To pin down the biaxial strain in the (001) plane at which NiRuGe2 (P2_1/m) had a strain normal to the plane of -2.438 %, within 0.300 %, a series of PBEsol runs was made in Quantum ESPRESSO. Only a fixed set of settings was available for the simulations: -2.4, -1.2, +1.2 and +2.4 %.

A first calculation at -1.2 % yielded 1.346 %.

With the current value too high, the search drew on a basic fact: a crystal that is stretched in a plane usually gets thinner across it. Following it, the next run was made at +2.4 % and gave -2.370 %.

That was close enough to -2.438 %, and the search ended after two runs.